## Determination of the pressure that yields a target density in Sr2TaAlO6 (P4/mmm)

We determine the pressure at which the density of Sr2TaAlO6 (P4/mmm) reaches 6.69 g/cm³ to within 0.02 g/cm³, using MACE-MPA-0 calculations performed with MACE 0.3.16. In the present work, only the settings 0, 2, 4, 6 and 8 GPa were accessible to calculation.

A first calculation is made at 4 GPa, giving 6.55 g/cm³.

The value obtained so far is too low. Since pressure raises the density, the next run used 6 GPa, which gave 6.62 g/cm³.

The straight line through the preceding two runs meets the target at roughly 8.0 GPa. At the nearest available setting, 8 GPa, the result is 6.69 g/cm³.

The value thus meets the target of 6.69 g/cm³ within the stated tolerance, and the search ends here after three runs.